**On the choice of strain along [0001] under uniaxial stress that gives CeAuSn (P6_3mc) a desired density**

We ask what strain along [0001] under uniaxial stress brings the density of CeAuSn (P6_3mc) to 10.427 g/cm³, allowing a deviation of 0.008 g/cm³. The answer is sought through calculations with PBEsol in VASP. Only the settings -1, 0, +1 and +2 % are open to calculation, which means that the value in question has to be located within this fixed set.

At 0 %, the starting point, the result is 10.536 g/cm³.

It is known that stretching a crystal usually lowers its density. With the current value too high, this fixes the side on which the search must continue, and the run with +2 % returned 10.430 g/cm³. With this value inside the tolerance, the search comes to an end.